The question is at which strain along a shortest lattice vector under uniaxial stress the mean nearest-neighbour distance of GeC (single layer) reaches 1.8619 Å, within 0.0005 Å, and PBE+D3 calculations in CP2K are used to find it. The choice is restricted to -0.8, 0, +0.8 and +1.6 %, since those are the only settings at which runs can be made.

At 0 %, the first result is 1.8694 Å.

At this point the result is too high. We know that stretching a crystal usually moves its atoms apart, so the search moves to -0.8 %, and that run gives 1.8620 Å.

That falls within the tolerance, so no further runs are needed.